Using revPBE in SIESTA 5.4.2, we calculate the maximum atomic spin moment of FeW (Cmmm) at several values of the strain along [001] under uniaxial stress until it reaches 1.988 μB, within 0.008 μB. All structures had been relaxed with PBEsol before the properties were calculated with a different method. Calculations are available only at -2, -1, 0, +1 and +2 %, so the answer has to be chosen from among these settings.

We begin at -1 % and obtain 2.013 μB.

The value is above the target, but one run alone does not show the direction, so we try +1 % next and obtain 2.081 μB.

A linear estimate based on the last two runs gives about -1.7 %. The nearest possible setting, -2 %, yields 1.975 μB.

The search therefore stops without success. The results for -2 % and -1 %, two neighbouring settings, enclose 1.988 μB, but neither is within the tolerance. We report -2 % as the closest, with 1.975 μB, and note that a straight line between the two results reaches the target at about -1.7 %.